Target ionisation energy within films with (100) faces: candidate search

The ionisation energy is calculated with HSE06 in VASP 6.6.1 for one candidate at a time, until one of 12 films with (100) faces gives 8.134 eV within 0.100 eV. Relaxation of the crystal structures had been carried out with PBE in advance.

The band gap of each candidate is known from earlier calculations and is listed below.

```
candidate        crystal structure                    film  band gap (eV)
Li3PSe4(100)                 I-42m                  14.9 Å           2.21
GaAlAs2(100)                Pmn2_1                   8.1 Å           2.23
SiGe(100)                     Pnma        13.1 Å, H-capped           1.23
YScN2(100)                       –   8 Å, Y at the surface           0.78
YTaO4(100)                   I-4m2                   4.0 Å           5.89
SiO2(100)                 P4_12_12                   5.1 Å           7.42
Al4GaP5(100)                 I-4m2                   7.8 Å           2.15
Na2BiSbO4(100)                  C2                  14.7 Å           2.38
Si2Sn(100)                    C2/m        18.5 Å, H-capped           1.11
Pb6SeS5(100)                  C2/m                  12.8 Å           1.69
Al5AsP4(100)                   I-4                   4.4 Å           1.43
Zr2Ti2SeO7(100)                  –  8 Å, Se at the surface           3.83
```

Among films with (100) faces, a larger band gap has mostly been found together with a higher ionisation energy in earlier calculations, and the search is guided accordingly.

An ionisation energy of 6.192 eV is obtained for Al4GaP5(100), the first candidate. The result is too low. Zr2Ti2SeO7(100), whose band gap is larger at 3.83 eV, follows and gives 7.791 eV. Too low. A larger band gap is chosen next, that of YTaO4(100) (5.89 eV), which yields 8.105 eV. The search among the crystals ends here, since this one fulfils the condition.